Biaxial strain in the (0001) plane needed for a chosen density in MoN (NiAs type)

Question: at which biaxial strain in the (0001) plane does the density of MoN (NiAs type) reach 8.55 g/cm³, within 0.03 g/cm³? We answer this with PBE calculations in Quantum ESPRESSO. Runs are only possible at 0, +1.5, +3 and +4.5 %.

At +3 %, the first calculation gives 8.72 g/cm³. The search stands at a value that is too high. It is known that stretching a crystal usually lowers its density. Following that, the next setting is +4.5 %. It gives 8.54 g/cm³. This value is close enough to the target of 8.55 g/cm³. The search took two runs.